Let us find, among 11 crystals that contain zirconium, one whose band gap is 2.18 eV within 0.09 eV. We calculate the candidates one by one with LDA in PySCF. The atomic positions and cell shapes were taken from a relaxation with PBEsol. Each candidate's mean atomic mass is known in advance and listed here.

| candidate | structure | mean atomic mass (u) |
|---|---|---|
| BaZrTe3 | P6_3/mmc | 122 |
| ZrMn6Sn6 | P6/mmm | 87 |
| ZrCu2Bi2 | P-3m1 | 127 |
| ZrAl | P4/mmm | 59 |
| PbZrO3 | cubic perovskite | 69 |
| ZrSe2 | P4_2/nmc | 83 |
| ZrSiO4 | Cmmm | 31 |
| Zr3Ge3N8 | R3 | 43 |
| Zr3Co3SiGe2 | P-6 | 69 |
| ZrO2 | P4_2/nmc | 41 |
| KZr2BiO6 | P4/mmm | 53 |

For crystals that contain zirconium, earlier results show the mean atomic mass and the band gap mostly moving in opposite directions, so a higher mean atomic mass suggests a smaller band gap. That guides our choice.

1. Our first calculation is for ZrO2, and it gives a band gap of 3.91 eV.
2. Since the result exceeds the target, the next candidate has a higher mean atomic mass. This is ZrSe2 (83 u), which gives 0.30 eV.
3. Drawing a straight line through the last two points, we expect the target near a mean atomic mass of 61 u. The closest candidate left is ZrAl, at 59 u. Its result is 0.00 eV.
4. The value for ZrAl went the wrong way. This shows that the mean atomic mass is only a rough guide. Being below the target, the result points to a lower mean atomic mass. For Zr3Ge3N8 (mean atomic mass 43 u), the calculation gave 2.23 eV.

The result is close enough, so the search can stop here with this crystal.